# Searching among crystals of four elements for a target effective electron mass

Here we search 12 crystals of four elements for an effective electron mass of 0.8 mₑ within 0.1 mₑ. We run GLLB-SC calculations in GPAW, one candidate after the other. The crystal structures were relaxed beforehand with a different method, PBEsol.

The following table gives the minimum direct gap for each candidate, as obtained in earlier calculations.

| candidate | structure | minimum direct gap (eV) |
|---|---|---|
| Cd6Te3Se2S | P3m1 | 0.8 |
| BaSrTi2O6 | Fm-3m | 3.8 |
| Mg2Cd2Te3Se | Fmm2 | 2.6 |
| Cd3HgSeS3 | P3m1 | 1.3 |
| MgCd2Te2Se | P3m1 | 2.0 |
| BaAlSiH | P3m1 | 2.0 |
| Zn3Sb2S2Cl8 | C2/m | 4.6 |
| Zn2GaInO5 | P6_3/mmc | 3.1 |
| SiGeN2O | Cm | 5.9 |
| Mg3HgSeS3 | P3m1 | 2.6 |
| Cd6TeSeS4 | R3 | 1.8 |
| WMoPb2O8 | I-4 | 4.2 |

Earlier results for crystals of four elements suggest a trend: a larger minimum direct gap usually comes with a larger effective electron mass. The choice of candidates follows this trend.

The first candidate is BaAlSiH, and its effective electron mass comes out as 0.4 mₑ. To bring the result up, we pick a crystal with a larger minimum direct gap, namely Zn2GaInO5 at 3.1 eV. The calculation gives 0.3 mₑ. Here the rule of thumb fails: Zn2GaInO5 takes us further from the target. The minimum direct gap alone does not decide the result, but we continue. Since we are below the target, we move to a larger minimum direct gap. The candidate is Zn3Sb2S2Cl8 (4.6 eV), and it gives 0.9 mₑ. This crystal is the one we were looking for, since its result lies within the tolerance of the target.